### Finding the biaxial strain in the (11-20) plane that gives GaN (wurtzite) a chosen volume per atom

The biaxial strain in the (11-20) plane is adjusted until the volume per atom of GaN (wurtzite) lies within 0.03 Å³ of 11.56 Å³. Each run uses PBEsol as implemented in Quantum ESPRESSO 7.5. The available runs cover the settings -1.2, 0, +1.2 and +2.4 %. No other setting can be run.

The initial setting is 0 %. It gives 11.37 Å³. The last result was too low. The correction follows from the fact that stretching a crystal usually gives it more volume. The next run was made at +2.4 %. This gave 11.76 Å³. Drawing a straight line through the last two points places the target near +1.2 %. At +1.2 %, the nearest setting, the result is 11.56 Å³. With this result, the target of 11.56 Å³ is met within the tolerance. The search is complete.